Finding the pressure that gives K2SrH2Br2 (P4/mmm) a chosen band gap

Using PBE+D3(BJ) in VASP, I searched for the pressure at which K2SrH2Br2 (P4/mmm) has a band gap of 2.55 eV, with a tolerance of 0.02 eV. The calculations were limited to the settings 0, 2, 4 and 8 GPa. Any answer therefore refers to one of these values rather than to a point in between.

The first run, at 0 GPa, gives 2.93 eV. The first run used the setting at one end of the available range, and the value it gave was too high. This meant that only the settings on one side of it were left to try, so the next run used 2 GPa, which gave 2.83 eV. The last two runs, joined by a straight line, point to about 7.6 GPa. At 8 GPa, the closest setting to that, the value is 2.56 eV. The result is within the tolerance of the target, so the search finished after three runs.